To find which of 8 crystals that contain tin has an effective hole mass of 0.31 mₑ within 0.06 mₑ, candidates are calculated singly with LDA in CP2K 2026.2. Geometries were taken from a prior relaxation with rVV10. Below is the band gap of each candidate, taken from earlier calculations.

| candidate | structure | band gap (eV) |
|---|---|---|
| GeSn2Pb5Te2Se6 | Cm | 0.623 |
| Sn2SeS | Amm2 | 0.326 |
| Ge6Sn2Te3Se5 | Pm | 0.513 |
| Ge4Sn4TeSe7 | Pm | 0.620 |
| Ge3Sn2Pb3Te2Se6 | Cm | 0.660 |
| SnPb5O6 | Pm | 0.749 |
| GeSnBi4Te8 | P-1 | 0.391 |
| GeSn3O4 | P4mm | 0.671 |

The choice among crystals that contain tin is guided by earlier results. Within crystals that contain tin, a larger band gap mostly comes with a larger effective hole mass.

A first calculation for Sn2SeS yields 0.09 mₑ. With the value too low, the next candidate is GeSnBi4Te8, with a larger band gap (0.391 eV). It yields 0.09 mₑ. This is too low, so a crystal with a larger band gap is next: Ge6Sn2Te3Se5, at 0.513 eV. It gives 0.31 mₑ. This crystal satisfies the target, and no further candidates are needed.